This section finds the strain along [0001] under uniaxial stress at which Be2CdHgS4 (P3m1) has a uniaxial stress of −2.0 GPa, within 0.2 GPa. The runs use PBEsol in the unnamed code. Runs are available only at -1.5, -0.75, +0.75 and +1.5 %.

Starting at −0.75 %, the value is −1.0 GPa. So far the value is too high. It is known that more stretching needs more tensile stress. The search therefore moves to −1.5 %, which gives −2.0 GPa. This lies close enough to the target of −2.0 GPa. The search stops after two runs.